Search among crystals that contain magnesium for a crystal with the wanted Young's modulus

We search 11 crystals that contain magnesium for a Young's modulus of 39 GPa, within 7 GPa, running PBE in VASP 6.6.1 on a single candidate at each step.

The table below collects the volume per atom of the candidates from earlier calculations.

| candidate | structure | volume per atom (Å³) |
|---|---|---|
| MgBe3O4 | I-42m | 8.14 |
| LiMg | CsCl type | 20.15 |
| LiMg2Zn | Heusler | 18.18 |
| Mg3ZnSe4 | P-43m | 26.07 |
| CaMgTe4 | P2_1/c | 33.05 |
| Mg2ZnS3 | P3m1 | 22.08 |
| MgTiO3 | cubic perovskite | 11.29 |
| MgZnGe2O6 | R3 | 10.22 |
| Mg5Se3S2 | I-4m2 | 25.29 |
| MgBe3O4 | P3m1 | 8.28 |
| Mg2CdPI2Cl | P4/mmm | 27.00 |

Earlier results for crystals that contain magnesium show that those with a larger volume per atom mostly have a lower Young's modulus. This guides the choice of the next candidate.

First, we calculate MgZnGe2O6 and obtain 194 GPa. This is too high, so the next candidate has a larger volume per atom: Mg3ZnSe4, at 26.07 Å³. It gives 48 GPa. A straight line through the last two results puts the target at a volume per atom of about 27.05 Å³. Of the remaining candidates, Mg2CdPI2Cl comes nearest (27.00 Å³) and gives 58 GPa. The result for Mg2CdPI2Cl increases the distance to the target, against expectation from its volume per atom. The search proceeds with other candidates. To bring the result down toward the target, we choose a larger volume per atom: CaMgTe4 with 33.05 Å³, giving 38 GPa. This meets the target of 39 GPa, and the search stops after four runs.